**How the share of Pb replaced by Sn is chosen to give PbTe (rock salt) a wanted longitudinal speed of sound**

A value of the share of Pb replaced by Sn is looked for at which the longitudinal speed of sound of PbTe (rock salt) lies within 0.030 km/s of 3.534 km/s. The calculations are done in VASP with PBEsol. Runs are restricted to a fixed set of settings, namely 0, 25, 50, 75 and 100 %.

A value of 3.378 km/s is found in the first run, which is made at 50 %. Here the result lies too low. To find out which way to go, a second run is needed, and it is made at 75 %. A value of 3.521 km/s is obtained. The target is therefore met within the tolerance, and the search ends here after two runs.